The search is for a crystal among 13 films that contain silver whose work function is 3.85 eV within 0.03 eV. Calculations with PBEsol in the unnamed code are done for one candidate at a time. The following table lists the previously calculated mean nearest-neighbour distance of each candidate.

```json
[
  {"candidate": "Ag8Au(100)", "crystal structure": "I4/mmm", "film": "8.6 Å", "mean nearest-neighbour distance (Å)": 2.796},
  {"candidate": "CoCuAg2(010)", "crystal structure": "C2/m", "film": "8.0 Å", "mean nearest-neighbour distance (Å)": 2.496},
  {"candidate": "Al2CuAg(11-20)", "crystal structure": "P-6m2", "film": "8.5 Å", "mean nearest-neighbour distance (Å)": 2.496},
  {"candidate": "AgIrSi2(100)", "crystal structure": "Pmn2_1", "film": "5.4 Å", "mean nearest-neighbour distance (Å)": 2.362},
  {"candidate": "BaCdAgGe2(100)", "crystal structure": "–", "film": "9 Å, Cd at the surface", "mean nearest-neighbour distance (Å)": 2.741},
  {"candidate": "LiAg3(0001)", "crystal structure": "P6_3/mmc", "film": "11.7 Å", "mean nearest-neighbour distance (Å)": 2.791},
  {"candidate": "In3Ag2Au2(001)", "crystal structure": "–", "film": "7 Å, Au at the surface", "mean nearest-neighbour distance (Å)": 2.726},
  {"candidate": "TiNbAl2Ag4(110)", "crystal structure": "–", "film": "8 Å, Nb at the surface", "mean nearest-neighbour distance (Å)": 2.696},
  {"candidate": "NiAg2Sn(100)", "crystal structure": "P4/nmm", "film": "4.2 Å", "mean nearest-neighbour distance (Å)": 2.612},
  {"candidate": "Ti4Al5Ag(110)", "crystal structure": "P4/mmm", "film": "4.0 Å", "mean nearest-neighbour distance (Å)": 2.667},
  {"candidate": "LaAg2(110)", "crystal structure": "Imma", "film": "8.0 Å", "mean nearest-neighbour distance (Å)": 2.865},
  {"candidate": "AgSbSe(010)", "crystal structure": "Pnma", "film": "10.7 Å", "mean nearest-neighbour distance (Å)": 2.563},
  {"candidate": "Sc9In7Ag2Te18(10-10)", "crystal structure": "–", "film": "11 Å, Ag at the surface", "mean nearest-neighbour distance (Å)": 2.825}
]
```

Since earlier results for films that contain silver show that a smaller work function is mostly found together with a larger mean nearest-neighbour distance, the candidates were chosen accordingly.

A first calculation for TiNbAl2Ag4(110) yields 4.42 eV. This is too high, so a crystal with a larger mean nearest-neighbour distance is taken next: Sc9In7Ag2Te18(10-10), with a mean nearest-neighbour distance of 2.825 Å. It gives 3.94 eV. Taking the last two results as a straight line, the target corresponds to a mean nearest-neighbour distance of roughly 2.849 Å. LaAg2(110) (2.865 Å) is the nearest remaining candidate, and 3.35 eV is obtained for it. No crystal meeting the criterion was identified in three runs. The required mean nearest-neighbour distance is estimated to lie between 2.825 Å and 2.865 Å, judging from the results obtained and the rule followed in the search. None of the candidates not yet computed has a value in that range. The best result was recorded for Sc9In7Ag2Te18(10-10): 3.94 eV.